# Picking a crystal by its shear modulus from among crystals that contain sodium

I had 10 crystals that contain sodium and wanted one with a shear modulus of 14.3 GPa, give or take 0.8 GPa. Using PET-OMat-S in UPET, I calculated the shear modulus for one candidate after another. The table below lists the volume per atom for every candidate, taken from earlier calculations.

```
candidate          structure  volume per atom (Å³)
NaZnH3      cubic perovskite                 10.01
Na4Ag5P3                 P-1                 32.89
NaYInAg                 P4mm                 25.50
NaBiP2Se6               P2_1                 26.92
Na2GePbS4               C2/m                 22.50
Na3LiCl4               Pm-3m                 21.83
Na6LiAgS4               C2/m                 23.55
CsKNaAlH6              F-43m                 14.90
NaPbSb                P4/nmm                 34.63
NaLi2LaSb2             P-3m1                 24.76
```

Among crystals that contain sodium, earlier results suggest that a larger volume per atom mostly goes with a lower shear modulus. That gave me a way to choose.

The first candidate is CsKNaAlH6, and its shear modulus comes out as 16.9 GPa. The value is too high, so the next candidate has a larger volume per atom: Na3LiCl4, at 21.83 Å³, giving 15.1 GPa. At 15.1 GPa, Na3LiCl4 hits the target. I needed two runs to get there.